**Selecting a crystal from the films that contain sulfur by its minimum direct gap**

Calculations with VASP at the PBEsol level were carried out candidate by candidate to find which of 13 films that contain sulfur has a minimum direct gap of 0.49 eV within 0.08 eV.

From earlier calculations, the mean nearest-neighbour distance is available for all candidates. These values are listed below.

| candidate | crystal structure | film | mean nearest-neighbour distance (Å) |
|---|---|---|---|
| MgBeHgS3(11-20) | P3m1 | 3.9 Å | 2.2008 |
| TlBS3(010) | P2_1/c | 17.6 Å | 2.1493 |
| RbAuS(100) | Cmcm | 9.9 Å | 2.6334 |
| MgZn3SeS3(010) | Cm | 5.8 Å | 2.3039 |
| AlGaS3(010) | Cc | 12.8 Å | 2.2297 |
| Zn5TeSeS3(100) | Imm2 | 3.9 Å | 2.2974 |
| MgZnCd2S4(010) | Cm | 6.0 Å | 2.3647 |
| CdHgS2(10-10) | P6_3mc | 7.2 Å | 2.4440 |
| Na3PS4(001) | I-43m | 17.3 Å | 2.3432 |
| ZnAlPS(11-20) | R3m | 13.4 Å | 2.3009 |
| PbSnS2(100) | C2/m | 20.6 Å | 2.6911 |
| Mg3TeSeS(100) | Imm2 | 6.4 Å | 2.5092 |
| Hg5TeSe2S2(100) | Imm2 | 6.5 Å | 2.5800 |

The choice among the candidates is guided by earlier results for films that contain sulfur, in which a larger mean nearest-neighbour distance mostly came with a smaller minimum direct gap. Calculated first, CdHgS2(10-10) has a minimum direct gap of 0.80 eV. With the result above the target, we turned to Mg3TeSeS(100), whose mean nearest-neighbour distance of 2.5092 Å is larger, and found 2.10 eV. This result for Mg3TeSeS(100) goes against the rule of thumb, moving away from the target, and so the mean nearest-neighbour distance cannot be all that matters. As the result is too high, PbSnS2(100) was taken next because of its larger mean nearest-neighbour distance, 2.6911 Å, and it gives 0.42 eV. With this result, the search has found the crystal it was looking for, after three runs.